Here I looked for the biaxial strain in the (001) plane that gives Li6HS2I (C2) a mean nearest-neighbour distance of 2.243 Å, allowing a deviation of 0.003 Å. All runs used MACE-MPA-0 in MACE. Since the calculations can only be done at -3, -1.5, 0, +1.5 and +3 %, the question really comes down to which of these settings gets closest.

I started at 0 %, which gives 2.218 Å. The current result is too low, and stretching a crystal usually moves its atoms apart. Putting those two together, the next setting to try was +1.5 %. It gave 2.234 Å.

A linear estimate from the last two runs suggests +2.3 %. I ran the nearest available setting, +3 %, and got 2.243 Å. This is close enough to the target of 2.243 Å, and the search ends after three runs.